**Selecting from crystals that contain carbon by density**

Question: which of 13 crystals that contain carbon has a density of 7.524 g/cm³, within 0.400 g/cm³? The density is calculated for one candidate at a time with HSE06 in the unnamed plane-wave code. Each candidate's mean atomic mass is already available:

```
candidate,mean atomic mass (u)
HfTiCN (R3m),63
Ca2C (antifluorite),31
TiTa3C4 (Pmmm),80
ZrNbC2 (P-3m1),52
Ta3Mo3CN5 (P2),76
SiC (zinc blende),20
NbW2CN2 (Cm),83
Zr2C (CdI2 type),65
Ta2Nb4C3 (P-3m1),86
Y2C3N6 (C2/m),27
MgZn3C4N8 (R-3m),24
AuPd5C2 (C2),94
Mg3ZnC4N8 (R-3m),19
```

Guide for the search: in crystals that contain carbon, earlier results pair a higher mean atomic mass mostly with a higher density.

For Mg3ZnC4N8, calculated first, the result is 2.849 g/cm³. Since the value is below the target, ZrNbC2 follows, with its higher mean atomic mass of 52 u. It gives 7.258 g/cm³. That matches the target within tolerance. The search ends with this crystal.